Search over biaxial strain in the (0001) plane for a chosen mean nearest-neighbour distance of Si4Ge (R-3m)

This search looks for the biaxial strain in the (0001) plane at which the mean nearest-neighbour distance of Si4Ge (R-3m) hits 2.367 Å to within 0.001 Å, using PET-OMat-S as implemented in UPET. The setup allows runs at -1.5, -1, -0.5 and 0 % and at nothing in between.

A first calculation at 0 % yields 2.375 Å. The value so far is too high. Since stretching a crystal usually moves its atoms apart, the next setting to try is -0.5 %, which gives 2.371 Å. From the last two runs, a straight line predicts the target at roughly -1.00 %. The nearest setting on offer is -1 %. It yields 2.367 Å. That is within the tolerance, so the search ends here.